Among 11 crystals of two elements, we look for one with a minimum direct gap of 2.4 eV within 0.1 eV, calculating candidates one at a time with LDA in GPAW.

From earlier calculations, the candidates have the following volumes per atom.

| candidate | volume per atom (Å³) |
|---|---|
| BeSe (NiAs type) | 14.1 |
| OsSb2 (Pnnm) | 20.7 |
| BeTe (wurtzite) | 21.4 |
| Ga3Ru (P4_2/mnm) | 16.9 |
| AgBr (wurtzite) | 27.6 |
| Li2O (rutile) | 9.3 |
| SiGe3 (P6_3mc) | 21.5 |
| Na3Sb (P6_3/mmc) | 27.3 |
| Ba3Sn2 (P4_32_12) | 36.8 |
| BeS (wurtzite) | 13.9 |
| Si3H (P-3m1) | 17.2 |

For crystals of two elements, earlier results indicate that the minimum direct gap is mostly smaller where the volume per atom is larger. This guides the choice.

The search begins with Si3H, with a minimum direct gap of 1.3 eV. This is too low, so a crystal with a smaller volume per atom follows: BeS (13.9 Å³), which gives 5.0 eV. A straight line through the last two results puts the target at a volume per atom of about 16.2 Å³. Of those left, Ga3Ru (16.9 Å³) comes nearest and gives 0.7 eV. A linear estimate from the last two results places the target at a volume per atom of about 15.7 Å³. The closest remaining candidate is BeSe, at 14.1 Å³, which gives 2.4 eV. This crystal matches the target of 2.4 eV within tolerance and is the one sought, found after four runs.